### Selection among point defects in crystals that contain oxygen by change in volume per atom

The aim is to identify, among 11 point defects in crystals that contain oxygen, a crystal whose change in volume per atom is 18.85 % within 0.20 %. Candidates are calculated sequentially with PBEsol, using GPAW 26.7.0. For each candidate, the distance to the site's neighbours from earlier calculations is given in the following table.

```
candidate  crystal structure                                        defect  mean distance to neighbours (Å)
B6O                     R-3m                                       12.5% N                            1.470
MgZn7O8                 P3m1                                       12.5% N                            1.995
NbAlPb2O6             P4/mmm                                       8.33% F                            2.085
BaZr2PbO6               Pmm2                                       16.7% F                            2.146
ScCuTeO                 Pmm2                                        25% Ca                            2.177
W3MoO12                 Pmm2                     V-doped, cell of 32 atoms                            1.823
SnO2                  rutile  25% N, +3% biaxial strain in the (001) plane                            2.116
AlInCu2O4              P-6m2                                      16.7% Si                            1.894
YVO4                I4_1/amd                    Hf-doped, cell of 36 atoms                            1.927
ZnO              zinc blende                                        25% Cl                            2.463
TiSiO4                 F-43m                                        25% Ta                            1.847
```

Among point defects in crystals that contain oxygen, a larger distance to the site's neighbours has in earlier results mostly gone with a larger change in volume per atom, and the choice is made accordingly.

1. For the first candidate, ScCuTeO with 25% Ca, the change in volume per atom comes out as 3.97 %.
2. With the value too low, the next choice is ZnO with 25% Cl, whose distance to the site's neighbours of 2.463 Å is larger. The calculation gives 18.98 %.

The result agrees with the target of 18.85 % within the tolerance, and this crystal is therefore the one that was sought.